Finding the pressure that gives SnSe (GeS type) the wanted shortest interatomic distance

To find out at which pressure the shortest interatomic distance of SnSe (GeS type) equals 2.65 Å within 0.01 Å, a series of PBE+D3(BJ) runs was made in the unnamed code. The available runs cover -1, 0, 1.8, 4.2, 9, 18, 30, 45 and 60 GPa, and nothing in between or beyond.

The search begins at 1.8 GPa, with a result of 2.75 Å. The value so far is too high. Since pressure usually brings the atoms closer together, the next setting to try is 9 GPa, which gives 2.69 Å. The last two points, joined by a straight line, hit the target at about 13.8 GPa. At 18 GPa, the nearest setting on offer, the result is 2.65 Å. This is close enough to the target of 2.65 Å, and the search ends after three runs.